The aim was to find the pressure for which Sc (hcp) has a lattice parameter c of 5.24 Å, to a tolerance of 0.01 Å. Calculations were carried out with SevenNet-0 in SevenNet. Runs are available at 0, 1.5, 3 and 4.5 GPa and at no other settings.

The first run was performed at 0 GPa and gave 5.33 Å. It is known that pressure usually shortens the lattice parameters. With the current value too high, the search moved to 3 GPa, where the result was 5.24 Å. With this value inside the tolerance, the search was concluded.